This study addressed the biaxial strain in the (001) plane required for a density of 5.128 g/cm³ in SiGe7 (P-4m2), within 0.008 g/cm³. The density was calculated with r2SCAN using VASP 6.6.1. Only the settings -2.4, -1.6, -0.8 and 0 % were available for the calculations.

The first run, at 0 %, gave 4.971 g/cm³. The next step followed from the fact that stretching a crystal usually lowers its density. Given that the value so far was too low, -0.8 % was evaluated and produced 5.020 g/cm³. A linear estimate from the last two runs placed the target near -2.56 %. The run at -2.4 %, the closest available setting, yielded 5.126 g/cm³. This met the target of 5.128 g/cm³ within the tolerance, completing the search after three runs.